Among 14 crystals that contain niobium, which one has a formation energy of −2.711 eV/atom to within 0.100 eV/atom? I find out by calculating candidates one by one with r2SCAN, in the unnamed code.

For every candidate I already have the mean atomic mass, as the following table shows.

```
candidate,structure,mean atomic mass (u)
HfNb2WN4,P-6m2,75.52
Na2TaNbO6,R3,41.58
Ta2Nb3C5,R-3m,70.07
Nb3VN4,Pmm2,48.21
HfTiNb2O8,Cm,45.01
Zr2Nb4C3,P-3m1,65.57
TaNb7,I4/mmm,103.91
Nb3VO8,Cmmm,38.14
Ti2NbAl5Co4,Pm,46.61
NbVC2,P-6m2,41.97
HfNbN2,Ama2,74.85
LiZrNbCo,Pmm2,62.50
Li2TaNbO6,P4/m,38.37
HfNb2VN4,P-6m2,58.91
```

Earlier results for crystals that contain niobium show that those with a higher mean atomic mass mostly have a higher formation energy, and I use this to guide the choice.

A first calculation, for Nb3VN4, gives a formation energy of −1.267 eV/atom. Since the result lies above the target, I choose a candidate with a lower mean atomic mass. It is Li2TaNbO6 (38.37 u), and the result is −2.760 eV/atom. This is the crystal I was looking for.